The question is which biaxial strain in the (111) plane brings the density of PbS (rock salt) to 7.45 g/cm³, within 0.02 g/cm³. Each run uses r2SCAN0 in VASP 6.6.1. Only the settings -2, -1, 0, +1 and +2 % are available for runs.

A first calculation at −2 % yields 7.69 g/cm³. It is known that stretching a crystal usually lowers its density. With the current value too high, the next setting is −1 %, giving 7.59 g/cm³. On a straight line through the last two points, the target lies at about +0.4 %. A run at the nearest setting, 0 %, gives 7.52 g/cm³. A linear estimate from the last two runs puts the target near +1.0 %. The closest setting, +1 %, yields 7.45 g/cm³. That is close enough to 7.45 g/cm³, within tolerance, so no further run is made.

Every run described, listed in order:

<table>
<tr><th>strain (%)</th><th>density (g/cm³)</th></tr>
<tr><td>−2</td><td>7.69</td></tr>
<tr><td>−1</td><td>7.59</td></tr>
<tr><td>0</td><td>7.52</td></tr>
<tr><td>1</td><td>7.45</td></tr>
</table>